The task is to pick, from 9 crystals of space group Pnnm, a crystal whose electronic permittivity is 10.432, within 0.200. The electronic permittivity is computed with PBEsol in VASP 6.6.1, one candidate after another. Earlier calculations give the minimum direct gap for every candidate, listed below.

```
candidate  minimum direct gap (eV)
AlH3                         3.165
SrCl2                        5.265
InS                          1.472
CaI2                         3.334
CaBr2                        4.500
Mg2C3                        2.596
CaF2                         6.796
CdCl2                        2.707
GaSe                         1.595
```

In crystals of space group Pnnm, the minimum direct gap and electronic permittivity have tended to move in opposite directions in earlier results: a larger minimum direct gap mostly means a lower electronic permittivity. That guides the search.

1. The first candidate is GaSe, with an electronic permittivity of 8.786.
2. This is too low. Going to a smaller minimum direct gap leads to InS, at 1.472 eV, which gives 10.398.

So this is the one, and the search ends after two runs.